The question here is which of 15 crystals of space group Imm2 has a minimum direct gap of 0.69 eV, within 0.10 eV. The minimum direct gap is calculated for one candidate at a time with r2SCAN in the unnamed plane-wave code.

Earlier calculations give the volume per atom of each candidate, as listed below.

| candidate | volume per atom (Å³) |
|---|---|
| GeBi2Te3Se | 33.500 |
| In5AsP3N | 23.845 |
| YScAlN3 | 11.603 |
| Ga3AsP2 | 21.039 |
| Mg2Zn2CdS5 | 21.884 |
| Sc2Al2Ga2InN7 | 10.223 |
| Al2Ga3Sb4As | 27.767 |
| Ga2Se3 | 25.308 |
| In3AsP2 | 26.633 |
| LuYSc2O6 | 12.388 |
| AlGa2SbAs2 | 24.829 |
| Cd4HgS5 | 25.512 |
| Al2GaSb3 | 29.270 |
| Al3AsP2 | 21.294 |
| ZnCd2SeS2 | 24.388 |

Earlier results for crystals of space group Imm2 show that those with a larger volume per atom mostly have a smaller minimum direct gap. This guides the choice among the candidates.

With Ga2Se3 as the first candidate, the result is 1.20 eV. Too high a result points to a larger volume per atom, and Al2Ga3Sb4As, at 27.767 Å³, is calculated next, yielding 0.67 eV. Since the result is close enough to the target of 0.69 eV, this is the crystal sought, found after two runs.